The target is a mean nearest-neighbour distance of 2.0817 Å for NbVC (P3m1), with a tolerance of 0.0020 Å. The setting varied is the share of Nb replaced by W. Each run uses PBEsol in SIESTA 5.4.2. Calculations are available only at 0, 33.3, 66.7 and 100 %.

The first run is at 33.3 %. It gives 2.0651 Å.

The target is higher than this. To learn which way to go, a second run is made at 100 %. It yields 2.0492 Å.

The direction was wrong. The next setting is 0 %, on the opposite side. It yields 2.0819 Å.

This is within the tolerance. The search ends here.